# Pressure as a means to set the lattice parameter c of TaNbS5 (Amm2)

We determine, with PBE in GPAW, the pressure at which TaNbS5 (Amm2) attains a lattice parameter c of 14.61 Å to within 0.03 Å. Calculations are available only at 0, 1.5, 3 and 6 GPa.

At 0 GPa, the result is 14.80 Å.

The result so far is too high. Given that pressure usually shortens the lattice parameters, 1.5 GPa is run next and yields 14.63 Å. The result lies within tolerance, so the search stops after two runs.